LiV4BiO12 (P-1): finding the pressure that gives the wanted band gap

At what pressure does the band gap of LiV4BiO12 (P-1) reach 1.267 eV, within 0.008 eV? We answer this with PBEsol calculations in ABINIT 10.8.3. Pick from 0, 2.5, 5, 7.5 and 10 GPa. Those are the only settings we can run.

First run: at 0 GPa, we get 1.550 eV. The first run sat at one end of the settings, and the value was too high. There is nowhere to go but the other way. So the next run uses 2.5 GPa, which gives 1.434 eV. From the last two runs, a linear estimate puts the target at about 6.1 GPa. We take 5 GPa, the closest available. It gives 1.349 eV.

The linear estimate from the last two runs is about 7.4 GPa. The nearest setting is 7.5 GPa. There we get 1.287 eV. That step went the right way, but not far enough. The next run is at 10 GPa, further on. It gives 1.245 eV. So no setting hits the target. The target, 1.267 eV, falls between the results for 7.5 GPa and 10 GPa, two neighbouring settings, but both miss by more than the tolerance. The best we have is 7.5 GPa, which gives 1.287 eV. A straight line between the two results would reach the target near 8.7 GPa.